Looking for an effective electron mass of 1.66 mₑ within 0.01 mₑ among 13 crystals that contain gallium, calculating one candidate at a time with PBE+D3(BJ) in GPAW. Earlier calculations give the minimum direct gap for all candidates, collected in this table.

| candidate | structure | minimum direct gap (eV) |
|---|---|---|
| GaIn5Se5S | Cm | 0.468 |
| ScGaCl6 | R3 | 3.307 |
| Ga3TeSe2 | Cm | 0.586 |
| Ga7InSe8 | P3m1 | 0.660 |
| Ga2In2TeS3 | Cm | 0.709 |
| GaAgBr4 | C2/m | 1.203 |
| Al3Ga5Te8 | P3m1 | 0.888 |
| Ga2In6Se5S3 | P3m1 | 0.460 |
| GaInS2 | R3m | 0.946 |
| AlGa2P3 | P3m1 | 1.842 |
| Ga8Te2Se5S | Pm | 0.586 |
| Ga4Te2SeS | Pm | 0.601 |
| Ga7InS8 | P3m1 | 1.341 |

In earlier results for crystals that contain gallium, those with a larger minimum direct gap mostly showed a larger effective electron mass. So we lean on the minimum direct gap when choosing.

The first run is GaInS2, giving 0.16 mₑ. That falls short. Trying a larger minimum direct gap with ScGaCl6 (3.307 eV) gives 1.65 mₑ. This one fits 1.66 mₑ within the tolerance, so the search ends here after two runs.